## Si3Ge4C (Pm): the share of Ge replaced by Sb that gives the wanted lattice parameter b

The aim is a lattice parameter b of 3.86 Å for Si3Ge4C (Pm), within 0.01 Å. The share of Ge replaced by Sb required is searched for with PBE in GPAW. Calculations are available for 0, 6.25, 12.5 and 25 % only.

A first run at 25 % gives 3.88 Å. The first run was made at the extreme setting and gave a value that is too high, so only settings on one side remain. The next run, at 6.25 %, gives 3.82 Å. The target lies between the results at 6.25 % and 25 %, so 12.5 %, which lies between them, is tried next. It gives 3.85 Å. This meets the target: at 12.5 %, 3.85 Å is obtained, after three runs in all.